This part of the data set records a search for the biaxial strain in the (0001) plane that brings the net spin moment per atom of CrFeCN (P3m1) to 0.56 μB, to within 0.01 μB, using calculations with PBE in GPAW. The settings available for runs are -2.4, -1.6, -0.8 and 0 %, and each run uses exactly one of them.

A first calculation at −1.6 % returns 0.49 μB.
The result is too low, but one run cannot show which way the setting should change, so the next calculation is done at −2.4 %. It gives 0.47 μB.
Since the previous step led away from the target, the setting is changed the other way, to −0.8 %, where the value is 0.57 μB.
At −0.8 % the calculation gives 0.57 μB, close enough to 0.56 μB, and the search ends after three runs.